# A target Debye temperature among crystals of space group F-43m

Calculations with PBEsol in the unnamed plane-wave code are run on 9 crystals of space group F-43m in turn. The aim is a Debye temperature of 520.77 K. The tolerance is 7.00 K. The following table lists the volume per atom of each candidate. These values come from earlier calculations.

| candidate | volume per atom (Å³) |
|---|---|
| TiMnRhGe | 12.9 |
| Fe2CoSn | 12.8 |
| Fe2CoPb | 13.5 |
| Li2ZnAl | 14.5 |
| TiTaRuW | 15.3 |
| Fe2CoGe | 11.2 |
| TiNbRhMo | 15.3 |
| MnCoRuSi | 11.7 |
| TiZn4SiO8 | 10.2 |

In earlier results for crystals of space group F-43m, the volume per atom and the Debye temperature mostly move in opposite directions. Candidates with a larger volume per atom are therefore expected to have a lower Debye temperature. This guides the choice.

The search starts with Fe2CoSn. The result is 386.85 K. The result lies below the target. The search moves to a smaller volume per atom. The next candidate is TiZn4SiO8, with 10.2 Å³. It yields 514.67 K. The target of 520.77 K is met by this crystal. The search stops after two runs.